We searched for the thickness of a film with (100) faces that brings the electron affinity of GaAlN2 (Pmn2_1) to 3.572 eV within 0.020 eV, using PBEsol in Quantum ESPRESSO. Runs are available only at 4.7, 6.3, 7.9 and 9.4 Å.

At 4.7 Å, the starting value is 3.866 eV. Since the first run was already at an end of the range and came out too high, all remaining settings lie on one side. 6.3 Å is next and gives 3.612 eV. The step helped but fell short. A run further on, at 9.4 Å, gives 3.501 eV. As the target falls between the results for 6.3 Å and 9.4 Å, the run at 7.9 Å is next, with 3.567 eV. The result is within tolerance, which ends the search after four runs.